### Progress on adjusting thickness of a hydrogen-capped film with (10-11) faces to bring the band gap of C (P6_3/mmc) to a target value

For C (P6_3/mmc), the task is to tune the thickness of a hydrogen-capped film with (10-11) faces until the band gap is 2.43 eV, within 0.05 eV. Each setting is calculated with PBE in VASP 6.6.1. Only the settings 4.8, 8.7, 12.5 and 16.4 Å are available for runs.

At 4.8 Å, the starting point, the result is 3.03 eV. The first run already used the setting at the end of the range, and its value came out too high. Only settings on one side remain, so the next run used 12.5 Å, which gave 2.21 eV.

The target is now bracketed by 4.8 Å and 12.5 Å. A run at 8.7 Å, in between, gives 2.44 eV. This lies close enough to the target value of 2.43 eV, so no further runs are needed.

The runs described so far are summarised below, in the order in which we made them.

```
thickness (Å)  band gap (eV)
4.8                     3.03
12.5                    2.21
8.7                     2.44
```